This page tracks a search: what biaxial strain in the (110) plane brings the minimum direct gap of NaCl (rock salt) to 5.013 eV, to within 0.006 eV? The calculations use PBE in VASP 6.6.1. We can run the calculations only at -1.2, 0, +1.2 and +2.4 %.

At +1.2 %, the first calculation yields 4.920 eV. The result falls short, and a single run does not tell us which way to move. A run at -1.2 % gives 5.030 eV. The target lies between the results at -1.2 % and +1.2 %, so we try 0 %, which lies between them. It gives 5.014 eV. That is close enough to the target of 5.013 eV, and the search ends.